Which pressure brings the mean nearest-neighbour distance of FeNi3 (R-3m) to 2.420 Å, within 0.004 Å? SevenNet-0 calculations in SevenNet are made at several settings to find out. Runs are available only at 0, 3, 6, 9 and 12 GPa.

Starting at 12 GPa gives a value of 2.412 Å.

So far the value was too low. The next setting, 9 GPa, lies on the side indicated by the fact that pressure usually brings the atoms closer together. Its result was 2.423 Å.

This is within the tolerance. The search ends after two runs.

By interpolation, the value of exactly 2.420 Å corresponds to about 9.82 GPa.